We are looking for a crystal among 10 crystals that contain tin whose maximum zone-centre phonon frequency without LO shift is 1549.1 cm⁻¹ to within 40.0 cm⁻¹. The maximum zone-centre phonon frequency without LO shift is calculated for one candidate after another, using MACE-MPA-0 in MACE.

Before starting, it helps to look at the volume per atom of the candidates, which earlier calculations have already provided.

```json
[
  {"candidate": "Si4Ge3Sn3", "structure": "Imm2", "volume per atom (Å³)": 25.2},
  {"candidate": "Zn3CdSn2O8", "structure": "Imm2", "volume per atom (Å³)": 12.7},
  {"candidate": "SrSnBi2O6", "structure": "R32", "volume per atom (Å³)": 17.5},
  {"candidate": "ScPtSn2", "structure": "P4/mmm", "volume per atom (Å³)": 20.5},
  {"candidate": "NiSnC", "structure": "half-Heusler", "volume per atom (Å³)": 14.2},
  {"candidate": "KCaNbSnO6", "structure": "F-43m", "volume per atom (Å³)": 13.4},
  {"candidate": "TaRuSn2O6", "structure": "Pmm2", "volume per atom (Å³)": 13.6},
  {"candidate": "LiSnH3", "structure": "P4mm", "volume per atom (Å³)": 17.9},
  {"candidate": "HfSnO4", "structure": "Cmmm", "volume per atom (Å³)": 12.7},
  {"candidate": "FeSn2H6", "structure": "Fm-3m", "volume per atom (Å³)": 10.6}
]
```

A useful guide here comes from earlier results for crystals that contain tin. In these, a larger volume per atom is mostly found together with a lower maximum zone-centre phonon frequency without LO shift, and we chose candidates accordingly. First we calculate TaRuSn2O6, which gives 586.3 cm⁻¹. Since we are below the target, we look for a smaller volume per atom. For FeSn2H6 it is 10.6 Å³, and the result is 1536.7 cm⁻¹. This is the crystal we were looking for, so the search ends here after two runs.